In this section I try to find which of 9 crystals of space group F-43m that contain iridium has a volume per atom of 18.6 Å³ to within 0.3 Å³, calculating the volume per atom of one candidate after another with PBE in VASP.

The mean atomic mass of every candidate is already known and is listed in the table below.

```
candidate  mean atomic mass (u)
LiInIr4O8                  72.8
InCuIr4O8                  76.8
ScNbIr6B                  144.7
AlCoNiIr                   84.2
TiCu2Ir                    91.8
LiGaIr4O8                  69.5
Hf4NiIr                   160.8
AlCoCuIr                   85.4
CuIr2P2I2                 109.1
```

Since earlier results for crystals of space group F-43m that contain iridium show that a higher mean atomic mass generally comes with a larger volume per atom, this was used as a guide in the search.

The first candidate is AlCoCuIr, whose volume per atom comes out as 12.7 Å³. As this is too low, a crystal with a higher mean atomic mass was needed, so ScNbIr6B (mean atomic mass of 144.7 u) came next and gave 14.4 Å³. The value is below the target, so the search moves to a candidate with a higher mean atomic mass. This is Hf4NiIr, whose mean atomic mass is 160.8 u, and it gives 18.8 Å³. This meets the target of 18.6 Å³ within the tolerance, so the search ends with this crystal after three runs.